Which of 15 crystals of space group P-6m2 has a mean nearest-neighbour distance of 1.971 Å, within 0.030 Å? We calculate the mean nearest-neighbour distance one candidate at a time with rev-vdW-DF2 in VASP.

The mean atomic mass of each candidate is already known and listed below:

| candidate | mean atomic mass (u) |
|---|---|
| Ga2SeS | 62.6 |
| CdPbS2 | 95.9 |
| TaMoSe2S2 | 83.2 |
| MnBN2 | 23.4 |
| GeSnC2 | 53.8 |
| NbMoSe2S2 | 68.5 |
| WSeS | 98.3 |
| TiW2SnS8 | 65.9 |
| FeSbSe4 | 82.2 |
| WMoSe4 | 99.3 |
| B4SbN3 | 25.9 |
| ZnGa2GeO6 | 37.3 |
| TaCrAs2Cl2 | 75.6 |
| WMoP2Cl2 | 68.8 |
| VMoSe2S2 | 61.5 |

For crystals of space group P-6m2, earlier results show that the mean nearest-neighbour distance is mostly larger where the mean atomic mass is higher. We let this guide the search.

The calculation for Ga2SeS, our first candidate, gives a mean nearest-neighbour distance of 2.415 Å. That result is too high, so a crystal with a lower mean atomic mass comes next: B4SbN3, whose mean atomic mass is 25.9 u. It gives 1.735 Å. A straight line through the last two results puts the target at a mean atomic mass of about 38.6 u. Of the remaining candidates, ZnGa2GeO6 comes closest, with 37.3 u, and gives 1.893 Å. Because the result is too low, GeSnC2 is calculated next. Its mean atomic mass of 53.8 u is higher, and it yields 1.986 Å. The result is close enough to 1.971 Å, so we have found the crystal we were after.